## How the pressure can be chosen to give Al (fcc) a required mean nearest-neighbour distance

This section shows how the pressure needed for a mean nearest-neighbour distance of 2.7253 Å in Al (fcc) can be found by calculation. We accept a deviation of 0.0060 Å and use r2SCAN in VASP 6.6.1. Only the settings 0, 4, 8, 12 and 16 GPa are available for the calculations.

At 0 GPa, the calculated value is 2.8207 Å.

Our result is too high, and we use what is known to decide the next step. As pressure usually brings the atoms closer together, the appropriate setting is 4 GPa. With it we obtain 2.7843 Å.

Assuming a straight line through the two most recent points, we expect the target at about 10.5 GPa. The run at 12 GPa, the nearest available setting, gives 2.7258 Å.

Since this value is close enough to the target of 2.7253 Å, the search is complete. It took three runs.